Searching crystals of two elements for a crystal with a target minimum direct gap

The task was to identify, among 12 crystals of two elements, a crystal with a minimum direct gap of 1.2 eV ± 0.2 eV. I calculated candidates one by one using mBJ in VASP 6.6.1. All structures used here had first been relaxed with r2SCAN. The candidates and their known mean atomic mass are as follows.

| candidate | structure | mean atomic mass (u) |
|---|---|---|
| Si3Ge | P2/m | 39.2 |
| Ag2Se | Cmcm | 98.2 |
| RuSb2 | Pnnm | 114.9 |
| CdO | R3m | 64.2 |
| Ta2O5 | Pbam | 63.1 |
| K2Se | antifluorite | 52.4 |
| AlAs | zinc blende | 51.0 |
| CaCl2 | Pnnm | 37.0 |
| InI | Cmcm | 120.9 |
| MgS | P6_3mc | 28.2 |
| HfO2 | fluorite | 70.2 |
| SnS2 | Fd-3m | 60.9 |

Earlier results for crystals of two elements show that those with a higher mean atomic mass mostly have a smaller minimum direct gap. I use this to guide the choice. My first calculation was for MgS. It gave 5.1 eV. To bring the value down, I picked Ag2Se, with a higher mean atomic mass (98.2 u), and got 1.2 eV. The calculation for Ag2Se gave 1.2 eV, which meets the target of 1.2 eV. The search took two runs.